Which of 9 crystals that contain niobium has a bulk modulus of 284 GPa, within 6 GPa? We answer this by calculating the bulk modulus with PET-OMat-S in UPET, one candidate after the other.

Earlier calculations have already provided the volume per atom of these candidates. They are listed here.

\begin{tabular}{lrr}
\hline
candidate & structure & volume per atom (Å³) \\
\hline
NbWMo2 & P2/m & 16.43 \\
Nb2Ru3N5 & R-3m & 10.22 \\
Ti3NbSi4Ge4 & C2 & 15.28 \\
TaNbP2 & Pc & 16.05 \\
NaNbSe2 & P6\_3/mmc & 20.94 \\
Nb4C4N & Cm & 12.15 \\
HfTiTa2Nb2C6 & P3m1 & 11.33 \\
TaNbV2N4 & Pm & 9.89 \\
NbW2Si5Ge & Cm & 14.33 \\
\hline
\end{tabular}

In earlier results for crystals that contain niobium, the bulk modulus has mostly been lower where the volume per atom is larger, so the volume per atom serves as a guide for picking candidates. The search begins with Nb4C4N, whose bulk modulus is 226 GPa. Since the value is too low, we pick Nb2Ru3N5, whose volume per atom is smaller at 10.22 Å³. The calculation gives 287 GPa. Since this matches 284 GPa within the tolerance, the search ends with this crystal.